AlGaIn2O6 (Cm) and the biaxial strain in the (100) plane needed for a target mean nearest-neighbour distance

At which biaxial strain in the (100) plane does the mean nearest-neighbour distance of AlGaIn2O6 (Cm) reach 1.8563 Å, within 0.0010 Å? Calculations with PBEsol in Quantum ESPRESSO answer this. We can compute the crystal only at -4.5, -3, -1.5 and 0 %.

At 0 %, the calculation returns 1.8729 Å. The current value is too high. It is known that stretching a crystal usually moves its atoms apart, so the search shifts to -1.5 % and finds 1.8640 Å. Drawing a straight line through the two latest points puts the target near -2.8 %. At -3 %, the nearest setting we can use, the value is 1.8562 Å. That meets the target of 1.8563 Å within the tolerance, so no further runs are needed.